## Looking through crystals of space group P6_3/mmc for a crystal with a given elastic constant C11

The task is to find, among 13 crystals of space group P6_3/mmc, a crystal with an elastic constant C11 of 279 GPa, within 20 GPa. Each candidate is calculated in turn with PBEsol in the unnamed plane-wave code.

Earlier calculations give the mean nearest-neighbour distance of each candidate, listed below.

| candidate | mean nearest-neighbour distance (Å) |
|---|---|
| PaPt3 | 2.82 |
| YNbN2 | 2.26 |
| SrCuN | 2.35 |
| ThPt3 | 2.84 |
| ScTi2N | 2.32 |
| HfNbN2 | 2.22 |
| TiAg3 | 2.84 |
| Ti3GaC2 | 2.21 |
| Zr2GaC | 2.45 |
| Ti2Zn | 2.62 |
| CaLi2 | 3.23 |
| Ta2Al3C4 | 2.05 |
| Y | 3.50 |

In earlier results for crystals of space group P6_3/mmc, mean nearest-neighbour distance and elastic constant C11 mostly move in opposite directions: a larger mean nearest-neighbour distance tends to mean a lower elastic constant C11.

For CaLi2, the first candidate, we obtain 28 GPa. With the result below the target, the next choice is Zr2GaC, which has a smaller mean nearest-neighbour distance of 2.45 Å. Its result is 280 GPa. This crystal is the one we were looking for, and the search stops here.